### SnC (zinc blende): solving for the share of C replaced by N at a wanted lattice parameter a

Calculations with PBEsol in VASP 6.6.1 were used to find the share of C replaced by N at which the lattice parameter a of SnC (zinc blende) is 5.0337 Å, within 0.0008 Å. There are no runs outside 0, 6.25, 12.5 and 25 %, so intermediate settings cannot be checked.

A first run at 25 % yields 5.0518 Å. Too high at the extreme setting means the remaining settings are all on one side. The next run uses 12.5 % and returns 5.0404 Å. A straight line through the last two runs hits the target at about 5.2 %. The nearest available setting is 6.25 %, which gives 5.0359 Å. The change was in the right direction but too small. A run at 0 % gives 5.0340 Å. The target was 5.0337 Å, and this result is within the tolerance, which ends the search.